**Matching a target band gap in GaAgTe2 (I-42d) by varying the pressure**

For GaAgTe2 (I-42d), a band gap of 3.62 eV is wanted, within 0.01 eV. The pressure that gives it is found from CAM-B3LYP calculations in VASP. The crystal structures were relaxed beforehand with HSE06. This is a different method. Runs are possible only at 0, 0.5, 1 and 2 GPa.

The search is started at 0.5 GPa. The result is 3.49 eV.

This result is too low. To find the direction, a second run is needed. At 2 GPa, it gives 3.62 eV. This is within the tolerance, and the search ends.